We search for the biaxial strain in the (001) plane that brings the strain normal to the plane of SrO (rock salt) to -0.9 % within 0.1 %, using PET-OMat-S in UPET 0.3.1. Runs are available at -1.6, -0.8, +0.8 and +1.6 % and at no other setting.

A first calculation at +0.8 % gives -0.5 %. It is known that a crystal that is stretched in a plane usually gets thinner across it. As the present result is too high, the search continues with +1.6 % and finds -0.9 %. The result lies within the tolerance, which ends the search after two runs.